Here, 9 crystals that contain phosphorus are candidates for a band gap of 0.826 eV, with a tolerance of 0.060 eV. Their band gaps are calculated singly with PBEsol+D3(BJ), run in GPAW 26.7.0, until one fits. The crystal structures used here had previously been relaxed with r2SCAN. Each candidate's mean atomic mass is known from the outset and appears in the table below.

| candidate | structure | mean atomic mass (u) |
|---|---|---|
| GaAlP2 | I-42d | 39.7 |
| Ga6As5P | P3m1 | 68.7 |
| In2BiP | R3m | 117.4 |
| GaInP2 | P-4m2 | 61.6 |
| Al4Tl4SbAs3P4 | P3m1 | 87.2 |
| Al6As5P | P3m1 | 47.3 |
| GaIn2BiP2 | P3m1 | 95.0 |
| Ga4Sb2AsP | Pm | 78.5 |
| ZnGeAsP | P-4 | 61.0 |

The choice of candidates is guided by a trend seen in earlier results for crystals that contain phosphorus, in which a higher mean atomic mass is mostly accompanied by a smaller band gap.

The first candidate is Al4Tl4SbAs3P4, whose band gap comes out as 0.000 eV. With the value below the target, GaInP2 is chosen for its lower mean atomic mass of 61.6 u. Its result is 0.867 eV. With this value close to 0.826 eV, the search has found its crystal after two runs.